I wanted the share of Ga replaced by In at which AlGa5N6 (P31m) has a band gap of 0.642 eV, to within 0.100 eV. To find it, I ran PBEsol in Quantum ESPRESSO. I have 0, 20, 60, 80 and 100 % to choose from when setting up runs, and nothing in between.

At 100 % the result is 0.275 eV. The next run uses 60 % and gives 0.969 eV. I chose it because the first run, made at the extreme setting, gave a result that was too low, so only settings on one side were left. By a straight line through the two latest results the target lies at about 79 %. At 80 %, the closest available, I get 0.641 eV. Done: 80 % gives 0.641 eV, which is within tolerance, after three runs in total.